Calculations with rev-vdW-DF2 in VASP 6.6.1 are used to find the strain along [100] under uniaxial stress at which Zr2TiMoS8 (P2/m) has a mean nearest-neighbour distance of 2.4682 Å, within 0.0006 Å. No settings other than -2, -1, 0, +1 and +2 % can be used for runs.

The initial calculation is performed at 0 % and yields 2.4635 Å.

The value obtained so far is too low. Since stretching a crystal usually moves its atoms apart, +1 % was run next, and 2.4657 Å was obtained.

A linear estimate from the last two runs places the target at about +2.1 %. The run is made at +2 %, the nearest available setting, and gives 2.4679 Å.

The result is close enough to 2.4682 Å, so the search is ended. In total, three runs were made.